Which pressure brings the lattice parameter c of CO2 (Pbcn) to 5.1771 Å, within 0.0300 Å? Calculations with PET-OMAD-S+D3(BJ), carried out in UPET, settle this. Calculations can be run only at the settings 0, 2, 4 and 8 GPa.

At 0 GPa, the calculation yields 5.7971 Å. The value so far is too high. It is known that pressure usually shortens the lattice parameters. The next setting is therefore 4 GPa, on the side this points to. It gives 5.3401 Å. The direction was right, but the step was too short. At 8 GPa, further along, the value is 5.1603 Å. With this result the target is met within the tolerance. In total the search took three runs.